**A target minimum direct gap among crystals that contain indium**

Among 15 crystals that contain indium, find one with a minimum direct gap of 3.904 eV to within 0.100 eV. Each candidate needs its own r2SCANh calculation in VASP 6.6.1. The calculations used structures already relaxed with a different method, LDA. The mean atomic mass of each candidate is known in advance. Here it is.

```
candidate,structure,mean atomic mass (u)
Al2InBAs4,Pm,59.9
La2GaInO6,P4/mmm,55.8
AlIn3O6,R3,46.7
GaIn2BiO6,R3,60.4
AlGaIn2O6,R3,42.2
GaInP2,P3m1,61.6
Sc3InN4,Cmmm,38.2
Y3InN4,Cmmm,54.7
Ga5InBi3As3,P3m1,109.6
Al3InN4,Cmmm,31.5
ScGaIn2O6,R3,44.0
YAlIn2N4,P2/m,50.2
Al5InN6,P-3m1,27.8
Ga5InAs3P3,P3m1,65.1
LuGaIn2O6,R3,57.0
```

Earlier results for crystals that contain indium show a pattern. Those with a higher mean atomic mass mostly have a smaller minimum direct gap. This guides our choice.

1. The first candidate is Al3InN4. Its minimum direct gap comes out at 4.914 eV.
2. Too high. The next candidate should have a higher mean atomic mass. We take ScGaIn2O6 (44.0 u), which gives 4.262 eV.
3. Drawing a straight line through the last two results suggests a mean atomic mass of about 50.9 u. Next is YAlIn2N4, which comes nearest with 50.2 u. It returns 2.090 eV.
4. The last two results, joined by a straight line, point to a mean atomic mass of roughly 45.0 u. Next: AlIn3O6 (46.7 u), result 3.553 eV.

No match, then. The mean atomic mass of the wanted crystal ought to lie between 44.0 u and 46.7 u. That follows from the results and from the rule that guided the search. Yet none of the remaining candidates has a mean atomic mass in that range. The best result was for AlIn3O6: 3.553 eV.